At what strain along [1-100] under uniaxial stress does the volume per atom of ScB2 (P6/mmm) come to 9.758 Å³, within 0.007 Å³? This is answered by calculations with PBEsol, carried out in VASP 6.6.1. The data set contains runs for -1.5, -1, -0.5 and 0 %, and for no other settings.

The first run, at 0 %, gives 9.856 Å³. We know that stretching a crystal usually gives it more volume. With the value so far too high, the next run is placed at -0.5 %. It gives 9.819 Å³. The last two runs define a straight line that meets the target at about -1.32 %. The nearest setting available is -1.5 %, where the calculation gives 9.745 Å³. The target lies between the results at -1.5 % and -0.5 %, so the next run is at -1 %, between the two. It gives 9.782 Å³. The results for -1.5 % and -1 % bracket the target of 9.758 Å³. These are neighbouring settings, and neither gives a result inside the tolerance. The best available is -1.5 %, which gives 9.745 Å³. Drawing a straight line between the two results, the target would be reached at about -1.32 %.

Below, the runs described in this section are gathered in one table, kept in the order in which they were made.

```json
[
  {"strain (%)": 0, "volume per atom (Å³)": 9.856},
  {"strain (%)": -0.5, "volume per atom (Å³)": 9.819},
  {"strain (%)": -1.5, "volume per atom (Å³)": 9.745},
  {"strain (%)": -1, "volume per atom (Å³)": 9.782}
]
```